There are 10 sheets that contain phosphorus to choose from, and the goal is an in-plane Young's modulus of 72.9 N/m within 5.0 N/m. Candidates are calculated in turn with PET-OMAD-S in UPET 0.3.1. Here is the mean nearest-neighbour distance of each candidate, taken from earlier calculations:

| candidate | mean nearest-neighbour distance (Å) |
|---|---|
| PbPTe3 | 2.60 |
| PbPS3 | 2.23 |
| Zn2PCl | 2.32 |
| Al3P2N | 1.96 |
| Ga3P2N | 1.98 |
| BP | 1.85 |
| B3P2N | 1.59 |
| PbPSe3 | 2.38 |
| Zn2PI | 2.39 |
| Zn2PBr | 2.35 |

The choice follows a trend seen in earlier results for sheets that contain phosphorus: those with a larger mean nearest-neighbour distance mostly have a lower in-plane Young's modulus.

Starting with Zn2PI, the calculated in-plane Young's modulus is 47.2 N/m. The result is below the target, so I moved to a crystal with a smaller mean nearest-neighbour distance, namely PbPS3 at 2.23 Å. It gives 15.4 N/m. The result for PbPS3 moved away from the target, against the rule of thumb, so the mean nearest-neighbour distance is not all that matters here. The search goes on. Since the value falls short, a candidate with a smaller mean nearest-neighbour distance comes next. That is BP (1.85 Å), which gives 130.4 N/m. From the last two results, the linear estimate is a mean nearest-neighbour distance of about 2.04 Å. Among those left, Ga3P2N is nearest with 1.98 Å. It gives 74.0 N/m. This is close enough to 72.9 N/m, and the search ends here after four runs.